We want to find the thickness of a film with (10-10) faces at which AlCu (R-3m) has a work function of 4.392 eV, to within 0.009 eV. The calculations use PBE in GPAW 26.7.0. Calculations can be done at 4, 4.8, 5.6 and 6.4 Å and at no other settings.

Our first calculation is at 4 Å, and it gives 4.464 eV. We started at the edge of the range and landed too high. From here the search can only go one way, so we try 4.8 Å. This gives 4.391 eV. This lands close enough to 4.392 eV, and we stop.